Strain along [100] under uniaxial stress needed for a target uniaxial stress in AlGa2BAs4 (Pm)

The question is which strain along [100] under uniaxial stress brings the uniaxial stress of AlGa2BAs4 (Pm) to -1.4 GPa, within 0.1 GPa. It is answered with PBE in GPAW. Values are available at -1.5, -0.75, +0.75 and +1.5 %. Other settings have no entries.

Run 1 is at -0.75 %. The result is -0.7 GPa. The value so far is too high. Since more stretching needs more tensile stress, the next run uses -1.5 %. It gives -1.4 GPa. This matches the target of -1.4 GPa within the tolerance. The search stops after two runs.